At which share of Ta replaced by V does the gap between filled and empty levels of Ta2O5 (Pmmn) reach 1.587 eV, to within 0.030 eV? We answer this with PBEsol calculations in the unnamed code. The set of possible settings is limited to 0, 6.25, 12.5 and 25 %.

Starting at 0 %, we get 2.272 eV.

Since the first run already used a setting at the edge of the range and gave too high a value, only one direction is left. The run with 6.25 % gives 1.659 eV.

The last step went the right way but not far enough, so we go further, to 25 %. It gives 1.501 eV.

A straight line through the last two runs reaches the target at about 14.8 %. The nearest available setting is 12.5 %, which gives 1.573 eV.

This result is close enough to 1.587 eV, so we stop here.